Task: among 14 crystals of space group Pm-3m, identify one whose bulk modulus is 327 GPa to within 10 GPa. The bulk modulus is obtained with AM05 calculations in VASP 6.6.1, one crystal at a time.

Earlier calculations give the volume per atom of each candidate, listed below.

| candidate | volume per atom (Å³) |
|---|---|
| BaB6 | 10.9 |
| Bi | 33.6 |
| YB6 | 9.7 |
| S | 16.3 |
| Sb | 28.7 |
| Se | 21.6 |
| TaV3C4 | 9.4 |
| TaMo3C4 | 10.3 |
| CaB6 | 10.1 |
| Sn | 28.0 |
| LaB6 | 10.1 |
| Ti4C3N | 9.7 |
| As | 19.4 |
| La3ZrO | 25.1 |

Among crystals of space group Pm-3m, a larger volume per atom has mostly gone with a lower bulk modulus in earlier results, and we use this to choose.

1. We begin with LaB6, which gives 180 GPa.
2. Too low. We therefore take TaV3C4, whose volume per atom is smaller (9.4 Å³), and obtain 329 GPa.

That matches the target within the tolerance, and the search is complete after two runs.